Finding the strain along [001] under uniaxial stress that gives HfTi2VO8 (Pmmm) a target uniaxial stress

The aim is to find the strain along [001] under uniaxial stress that brings the uniaxial stress of HfTi2VO8 (Pmmm) to -3.23 GPa, within 0.70 GPa. Each run is a MACE-MPA-0 calculation in MACE. For reference, the available settings are -2, -1, +1 and +2 %, and no others.

The first run, at +2 %, gives 6.65 GPa.

A value that is too high calls for a change of setting, and more stretching needs more tensile stress. The next choice is -1 %, with a result of -3.68 GPa. The value is now close enough to -3.23 GPa, and the search ends after two runs.